At which biaxial strain in the (0001) plane does InAlN2 (P3m1) reach an in-plane stress of 5.3 GPa, within 0.6 GPa? We answer this with PBE calculations in Quantum ESPRESSO. Runs can only be done at -2, -1, +1 and +2 %.

The first run, at -2 %, gives -6.5 GPa. It is known that more stretching needs more tensile stress. As the current value is too low, the search moves to -1 % and obtains -3.1 GPa. Not far enough yet. The next run, at +2 %, yields 5.6 GPa. That is close enough to the target of 5.3 GPa, and the search stops here. By interpolation, the setting for exactly 5.3 GPa is about +1.90 %.